Among 10 crystals that contain rubidium, one with a transverse speed of sound of 0.74 km/s (tolerance 0.10 km/s) is wanted. Candidates are calculated singly with MACE-MPA-0 in MACE.

Earlier calculations give the following values of volume per atom for the candidates.

| candidate | structure | volume per atom (Å³) |
|---|---|---|
| Cs3RbPb4Br12 | Pm | 40.2 |
| RbKTe3 | Cmc2_1 | 42.7 |
| Rb2TaNbO6 | P4/mmm | 13.7 |
| Rb3KSeS4 | R3m | 35.1 |
| CsRb5Br2O2 | I4/mmm | 35.2 |
| Rb2Pd3Te4 | Fddd | 32.0 |
| Rb2TaNbO6 | Fm-3m | 13.7 |
| RbK3Sn2I12 | P1 | 45.2 |
| Rb3I2Br | P-3m1 | 48.5 |
| RbKSnI6 | Pc | 45.6 |

Earlier results for crystals that contain rubidium show that those with a larger volume per atom mostly have a lower transverse speed of sound. This guides the choice of the next candidate. For Rb3KSeS4, the first candidate, the calculated transverse speed of sound is 1.50 km/s. Since the value is too high, we choose Cs3RbPb4Br12, whose volume per atom is larger at 40.2 Å³. The result is 1.07 km/s. Joining the last two results by a straight line gives a volume per atom of about 44.1 Å³. RbK3Sn2I12, with 45.2 Å³, is nearest among those left and yields 0.77 km/s. It is the crystal that was looked for, found after three runs.